The aim is a mean nearest-neighbour distance of 2.090 Å (tolerance 0.001 Å) for ZrHfO4 (I4_1/a), to be reached by varying the biaxial strain in the (001) plane. Calculations use PET-OMat-S in UPET 0.3.1. Calculations are available only at 0, +1, +2 and +3 %.

A first calculation at 0 % returns 2.063 Å. +2 % is chosen next because the value is too low and stretching a crystal usually moves its atoms apart. This run gives 2.082 Å. From a straight line through the last two runs, the target lies near +2.8 %. Running at the nearest setting, +3 %, yields 2.090 Å. The result is close enough to the target of 2.090 Å, so no further runs are needed.